Which of these 8 crystals of space group I4/mmm that contain aluminium has a density of 6.64 g/cm³? We accept anything within 0.10 g/cm³ and check candidates one by one with RPBE calculations in GPAW 26.7.0. Here is the mean atomic mass of each candidate, known before the search starts.

| candidate | mean atomic mass (u) |
|---|---|
| LiAl3 | 22 |
| VAl3 | 33 |
| HfAl3 | 65 |
| Cr2Al | 44 |
| CeAl4 | 50 |
| Al | 27 |
| LaAl4 | 49 |
| TaAl3 | 65 |

For crystals of space group I4/mmm that contain aluminium, earlier results suggest that a higher mean atomic mass mostly goes with a higher density. That tells us which candidate to try. We begin with VAl3. The calculation gives 3.62 g/cm³. This is below the target. The next crystal is TaAl3, whose mean atomic mass of 65 u is higher. It gives 6.68 g/cm³. That matches the target of 6.64 g/cm³, and we can stop after two runs.